Calculations with PBE in VASP were used to establish the strain along [001] under uniaxial stress at which PdIr2 (I4/mmm) attained a volume per atom of 14.57 Å³, with a tolerance of 0.01 Å³. The grid of settings comprised -4.5, -3, -1.5 and 0 % only.

The first run, at 0 %, gave 14.79 Å³. Because stretching a crystal usually gives it more volume, and the result up to that point was too high, -3 % was chosen next. It gave 14.63 Å³. According to a linear estimate based on the last two runs, the target lay at about -4.1 %. The next run was therefore made at -4.5 %, giving 14.57 Å³. The value was within the tolerance, and the search was complete after three runs.

All runs described above are listed in the table below in the order in which they were performed.

```
strain (%),volume per atom (Å³)
0,14.79
-3,14.63
-4.5,14.57
```